Adjusting strain along [100] under uniaxial stress to reach a chosen transverse strain in NaMgBO3 (C2/c)

Goal: a transverse strain of −0.137 % (tolerance 0.010 %) for NaMgBO3 (C2/c), by adjusting the strain along [100] under uniaxial stress. Method: PBEsol in SIESTA. In this setup, runs are possible only at -1, -0.5, +0.5 and +1 %.

I began with a run at −1 %, which gave 0.149 %. The last value was too high. Because a crystal that is stretched in one direction usually shrinks across it, I chose −0.5 % for the next run, and it gave 0.077 %. The linear estimate from the two latest runs is +0.99 %. Taking the nearest setting, +1 %, I obtained −0.142 %. The result lies within the tolerance of the target, so no further runs are needed.